## Dependence of the lattice parameter a of InN (rock salt) on share of In replaced by Sc

The question addressed here is at which share of In replaced by Sc the lattice parameter a of InN (rock salt) reaches 4.535 Å, within 0.008 Å. It is answered by LAK calculations in VASP. The available runs are restricted to 0, 25, 50, 75 and 100 %, and no intermediate settings can be computed.

The search begins at 75 %, where the value is 4.583 Å. This exceeds the target. To establish which way the value changes, a second run is made at 25 %, with the result 4.669 Å. As the previous step increased the distance from the target, the next run is made at 100 %, on the opposite side, with the result 4.539 Å. With this result inside the tolerance, the search ends.